Which of 9 crystals that contain gallium has a band gap of 2.99 eV, within 0.10 eV? To find out, we calculate the band gap with r2SCAN+SOC in the unnamed plane-wave code, one candidate at a time.

Earlier calculations already give the formation energy of each candidate, as listed below.

<table>
<tr><th>candidate</th><th>structure</th><th>formation energy (eV/atom)</th></tr>
<tr><td>Al3Ga5N8</td><td>P3m1</td><td>-1.014</td></tr>
<tr><td>GaAlN2</td><td>P3m1</td><td>-1.136</td></tr>
<tr><td>Ga3BAs3N</td><td>Cm</td><td>-0.142</td></tr>
<tr><td>AlGa3Sb3P</td><td>Pmm2</td><td>-0.285</td></tr>
<tr><td>GaAlP2</td><td>P3m1</td><td>-0.627</td></tr>
<tr><td>GaAlAs2</td><td>P3m1</td><td>-0.536</td></tr>
<tr><td>CaLiGa</td><td>P-6m2</td><td>-0.285</td></tr>
<tr><td>Al3Ga2InN6</td><td>P3m1</td><td>-0.985</td></tr>
<tr><td>AlGa3Bi3P</td><td>Pmm2</td><td>-0.066</td></tr>
</table>

Among crystals that contain gallium, a higher formation energy has mostly gone together with a smaller band gap in earlier results. That helps decide which candidate to try.

1. CaLiGa goes first, and its band gap comes out at 0.00 eV.
2. That is too low, so the next pick has a lower formation energy: GaAlN2, at -1.136 eV/atom. It gives 3.39 eV.
3. Drawing a straight line through the last two points suggests a formation energy of roughly -1.036 eV/atom. The nearest remaining candidate is Al3Ga5N8 (-1.014 eV/atom), which gives 2.96 eV.

This crystal fits the target of 2.99 eV, and the search ends here.